# The biaxial strain in the (001) plane at which ZrHfSi2O8 (I-4m2) attains a given volume per atom

Calculations with SevenNet-l3i5 in SevenNet serve to find the biaxial strain in the (001) plane at which the volume per atom of ZrHfSi2O8 (I-4m2) equals 11.63 Å³ within 0.04 Å³. No settings other than 0, +1.5, +3 and +4.5 % were accessible to the calculations.

A first calculation at 0 % gives 11.15 Å³. Since stretching a crystal usually gives it more volume and the present value is too low, +1.5 % is the natural next setting. It yields 11.38 Å³. A linear estimate from the last two runs puts the target near +3.1 %. The closest setting available is +3 %, which gives 11.62 Å³. This lies within the tolerance, and the search ends after three runs.